The runs below search for the share of O replaced by S that gives ZnAg2SiO4 (Pc) a formation energy of -0.4981 eV/atom, allowing 0.0400 eV/atom either way. They were done with PBEsol in VASP 6.6.1. Calculations exist at 0, 25, 62.5, 87.5 and 100 %. Settings in between were not run.

A first run is made at 62.5 %. It gives -0.8589 eV/atom. That is too low, but one result alone does not tell which way to move. So the next run is at 25 %, which gives -1.2197 eV/atom. Following a straight line through the two most recent runs, the target would be met at roughly 100 %. At 100 %, the nearest setting, the result is -0.5132 eV/atom. This is within the tolerance, and the search ends after three runs.

For reference, every run mentioned so far is collected in the following table in the order it was carried out.

```
share replaced (%)  formation energy (eV/atom)
62.5                                   -0.8589
25                                     -1.2197
100                                    -0.5132
```